## Target minimum direct gap of SnSiO4 (F-43m): determination of the pressure

The pressure is sought at which SnSiO4 (F-43m) has a minimum direct gap of 3.07 eV within 0.01 eV. Each run is a PBEsol calculation in GPAW. Runs can be performed at 0, 0.5, 1, 1.5 and 2 GPa and at no other setting.

A first run at 0 GPa yields 2.98 eV. With the first run at an extreme setting giving too low a value, the search can continue on one side only. It continues with 0.5 GPa, which gives 3.02 eV. The last two runs, joined by a straight line, reach the target at about 1.12 GPa. The run at 1 GPa, the nearest setting, yields 3.07 eV. This meets the target within the tolerance, and no further runs are needed.

The runs are given below in the sequence in which they were performed.

```
pressure (GPa)  minimum direct gap (eV)
0                                  2.98
0.5                                3.02
1                                  3.07
```